## Finding the strain along [100] under uniaxial stress that gives VSiGe (Fdd2) the desired density

The search described below seeks the strain along [100] under uniaxial stress at which VSiGe (Fdd2) has a density of 6.105 g/cm³, within 0.004 g/cm³, with every run done with PET-OMat-S in UPET 0.3.1. Runs are available at -0.75, 0, +0.75 and +1.5 % and at no other settings, which means the setting in question can only be one of these.

The initial run is made at 0 % and gives 6.078 g/cm³. It is known that stretching a crystal usually lowers its density. With the current value too low, this pointed the search toward -0.75 %, and the run there gave 6.106 g/cm³.

That is close enough to 6.105 g/cm³ to fall within the tolerance, and no further runs were needed. An interpolation between the runs places the exact value of 6.105 g/cm³ at roughly -0.723 %.